Pressure of Tl (bcc) as a function of volume per atom

Which volume per atom brings the pressure of Tl (bcc) to 5.8 GPa? We accept results within 0.4 GPa. Each run is done with VASP at the BLYP level. Runs can be done at 29.251, 32.708, 34.13, 35.552, 36.975, 38.396 and 39.818 Å³ and nowhere else. Any answer has to come from one of these settings.

Run 1 is at 35.552 Å³ and gives 0.0 GPa. So far the result is too low. From physics, a smaller volume means a higher pressure. The next setting is chosen on the side this points to. 32.708 Å³ gives 1.9 GPa. A straight line through the last two runs reaches the target at about 26.9 Å³. The nearest available setting is 29.251 Å³, which gives 5.9 GPa. The result falls within the tolerance. The search is done, with three runs in total.